**Finding the share of N replaced by P that gives BN (single layer) the wanted band gap**

This section asks which share of N replaced by P gives BN (single layer) a band gap of 1.784 eV, within 0.090 eV. Each run is a PBE calculation in GPAW 26.7.0. The calculations are limited to a fixed set of settings, namely 0, 25, 50, 75 and 100 %.

At 0 %, the starting point, the result is 4.667 eV. Next came 50 %, which gave 1.731 eV. It was chosen because the first run, made at the outermost setting, had produced a value that was too high, leaving only the settings on one side. Since this lies within the tolerance, no further runs are needed.